We search 12 films with (100) faces for an ionisation energy of 4.9 eV, within 0.1 eV, running PBE in VASP 6.6.1 on a single candidate at each step. For each candidate, earlier calculations supply the mean nearest-neighbour distance, shown in the table that follows.

\begin{tabular}{lrrr}
\hline
candidate & crystal structure & film & mean nearest-neighbour distance (Å) \\
\hline
CdSnO3(100) & C2/m & 17.4 Å & 2.0954 \\
TiBrCl(100) & P4/nmm & 4.6 Å & 2.5721 \\
Ga2In3As5(100) & I-4m2 & 8.5 Å & 2.5694 \\
Y3Sc5Ga2N10(100) & – & 8 Å, Ga at the surface & 2.0640 \\
GaIn2As3(100) & Imm2 & 4.3 Å & 2.5092 \\
ZnSnO3(100) & C2/m & 12.6 Å & 1.9849 \\
KLi2PS4(100) & I-42m & 6.5 Å & 2.2783 \\
Cd3TeSeS(100) & Imm2 & 6.6 Å & 2.6229 \\
NaLaTi2O6(100) & I-42m & 10.9 Å & 1.9876 \\
Al3As2P(100) & I-4m2 & 6.0 Å & 2.4161 \\
AlB2N3(100) & I-4m2 & 4.1 Å & 1.5879 \\
HfTiO4(100) & P2\_1 & 14.8 Å & 1.9647 \\
\hline
\end{tabular}

The choice follows a trend in earlier results for films with (100) faces: where the mean nearest-neighbour distance is larger, the ionisation energy is mostly lower.

For the first candidate, NaLaTi2O6(100), the calculation yields an ionisation energy of 6.3 eV. This is too high, so the next candidate has a larger mean nearest-neighbour distance: Al3As2P(100), at 2.4161 Å. It gives 5.4 eV. To bring the result down toward the target, we choose a larger mean nearest-neighbour distance: TiBrCl(100) with 2.5721 Å, giving 3.5 eV. A straight line through the last two results puts the target at a mean nearest-neighbour distance of about 2.4572 Å. Of the remaining candidates, GaIn2As3(100) comes nearest (2.5092 Å) and gives 5.1 eV. Joining the last two results by a straight line gives a mean nearest-neighbour distance of roughly 2.5171 Å. We take Ga2In3As5(100) (2.5694 Å), the nearest candidate left, and obtain 4.9 eV. With this result, the crystal matches the target, and the search finishes.